Finding the pressure that gives InPd2Ge (C222) a chosen density

Calculations with PBEsol in VASP are used to find out at which pressure the density of InPd2Ge (C222) equals 10.55 g/cm³, within 0.04 g/cm³. Only the following settings are available for runs: 0, 2.5, 5, 7.5 and 10 GPa.

A first calculation at 0 GPa yields 9.80 g/cm³. The value so far is too low. Since pressure raises the density, the next setting should be 5 GPa. The run at 5 GPa gives 10.19 g/cm³.

Drawing a straight line through the last two results, we expect the target near 9.6 GPa. We run at 10 GPa, the closest setting available, and obtain 10.52 g/cm³. We have reached the target of 10.55 g/cm³ within the tolerance, which ends the search.